# Identifying, among crystals of space group P-1, a crystal with a specified volume per atom

To find a crystal with a volume per atom of 14.91 Å³, within 0.60 Å³, among 11 crystals of space group P-1, the candidates are calculated successively with PBE in VASP. For each candidate, the mean atomic mass is already available and is listed below.

```
candidate   mean atomic mass (u)
Mg2B2O5                    16.69
Y5Al3O12                   35.87
Mn3PdSb12                 108.27
Sr5Sb3O12                  49.77
CuWO4                      51.90
YAl10InN12                 26.73
CuWSe4                     93.88
CuWS4                      62.60
Co16GeP5                   53.20
RbCdGeAs2                  84.07
HfSiGePbO8                 51.20
```

In earlier results for crystals of space group P-1, the mean atomic mass and the volume per atom mostly rise together, those with a higher mean atomic mass having a larger volume per atom. This serves as a guide to the choice.

1. The first calculation, for YAl10InN12, gives a volume per atom of 9.45 Å³.
2. The result lies below the target. A candidate with a higher mean atomic mass is therefore selected, namely Sr5Sb3O12, at 49.77 u, and its calculation yields 14.81 Å³.

This crystal thus satisfies the criterion, and the search ends here.